At which biaxial strain in the (0001) plane does the density of MgSnO3 (R-3) reach 5.518 g/cm³, within 0.005 g/cm³? We answer this with WC calculations in SIESTA. The setting can take the values -1.5, -1, -0.5 and 0 %, and runs at intermediate settings are not possible.

The first run, at 0 %, gives 5.450 g/cm³. Setting -1 % is tried next and gives 5.518 g/cm³. The choice follows from the last result being too low, since stretching a crystal usually lowers its density. This is within the tolerance, so the search stops here.